Adjustment of the biaxial strain in the (0001) plane to reach a chosen mean nearest-neighbour distance for HfTiS4 (P-3m1)

This workflow searches for the biaxial strain in the (0001) plane that brings the mean nearest-neighbour distance of HfTiS4 (P-3m1) to 2.4737 Å (tolerance 0.0020 Å). Each run is an r2SCAN+D3(BJ) calculation in GPAW. Calculations can be carried out only at -2, -1, 0, +1 and +2 %, so any answer is restricted to these settings.

The first run, at 0 %, gives 2.4831 Å.

Because stretching a crystal usually moves its atoms apart and the current value is too high, the workflow selects -1 % as the next setting. It returns 2.4749 Å. With this value inside the tolerance, the workflow finishes.